Question: which shear strain between [0001] and [1-100] brings the lattice thermal conductivity at 300 K of CdS (wurtzite) to 12.88 W/(m K), within 0.02 W/(m K)? We use PBEsol calculations in VASP to find out. Only the settings 0, +0.75, +1.5 and +2.25 % can be used for the runs.

The first run is at 0 %. It gives 14.06 W/(m K). The result of the first run, at an end setting, is too high. This leaves settings on one side only. So +1.5 % is the next choice. It gives 12.88 W/(m K). This is close enough to 12.88 W/(m K). We stop after two runs.